Identifying a crystal with the required effective hole mass from among crystals that contain indium

The task is to find which of 10 crystals that contain indium has an effective hole mass of 5.024 mₑ, to within 0.080 mₑ. The effective hole mass is calculated for one candidate at a time with r2SCAN+rVV10 in VASP. Relaxed structures from PBE served as the starting point for these calculations. The table below lists the minimum direct gap of every candidate, as obtained in earlier calculations.

| candidate | minimum direct gap (eV) |
|---|---|
| AlInCu2O4 (P2/m) | 1.3 |
| Al2GaInO6 (Cm) | 2.6 |
| AlGaInP3 (P3m1) | 1.4 |
| YIn4N5 (I4/m) | 1.0 |
| NaMn2InSe4 (I-42m) | 2.1 |
| CeIn2PbO6 (R32) | 0.8 |
| AlGa3InP5 (R3m) | 1.5 |
| AlGa3InAs5 (R3m) | 0.4 |
| In6AsP5 (P3m1) | 0.6 |
| ScInSe3 (Cm) | 0.9 |

Past results for crystals that contain indium suggest that a larger minimum direct gap mostly means a larger effective hole mass, and this is used to guide the search. The first calculation, for AlGa3InP5, yields 0.296 mₑ. This is below the target, so a crystal with a larger minimum direct gap was chosen next: Al2GaInO6, whose minimum direct gap is 2.6 eV. It gives 4.996 mₑ. The result lies within tolerance of the target of 5.024 mₑ, so the search closes with this crystal.